Aim: find the biaxial strain in the (001) plane at which TiWC (Pna2_1) has a mean nearest-neighbour distance of 2.107 Å, within 0.001 Å, using PBE in VASP. Calculations can be done at -0.75, 0, +0.75 and +1.5 % and at no other settings.

Starting at 0 % gives 2.109 Å. The current result is too high. This points to -0.75 %, because stretching a crystal usually moves its atoms apart, and the run at -0.75 % gives 2.102 Å. The results for -0.75 % and 0 % lie on either side of the target 2.107 Å, but neither is within tolerance. The closest is 0 % at 2.109 Å. A straight line between the two results reaches the target at about -0.21 %.